# Searching crystals that contain chlorine for a chosen transverse speed of sound

Our task is to find a crystal. It should have a transverse speed of sound of 1.41 km/s, within 0.04 km/s. The candidates are 9 crystals that contain chlorine, and we calculate them one by one with PET-OMAD-S in UPET 0.3.1.

Each candidate has a known mean atomic mass. The following table lists them.

```
candidate	mean atomic mass (u)
Li3AgCl4 (Pm-3m)	33.8
Ba2NCl (R-3m)	81.0
Zn2CdHgP2BrCl (Cm)	77.6
Ba2SbCl (R-3m)	108.0
NaCl (rock salt)	29.2
Cs2BrCl (Heusler)	95.3
K4ClF3 (Pm-3m)	31.1
Ba3In2Cl2O5 (I4/mmm)	66.0
CsCl (CsCl type)	84.2
```

Here is a useful pattern from earlier results. Among crystals that contain chlorine, the transverse speed of sound is mostly lower when the mean atomic mass is higher. This guides the search.

The search starts at Zn2CdHgP2BrCl. There the transverse speed of sound is 1.63 km/s. The value lies above the target. The next candidate should have a higher mean atomic mass. Cs2BrCl has 95.3 u, and it gives 1.42 km/s. Here we have found the crystal we were looking for. No more candidates need checking.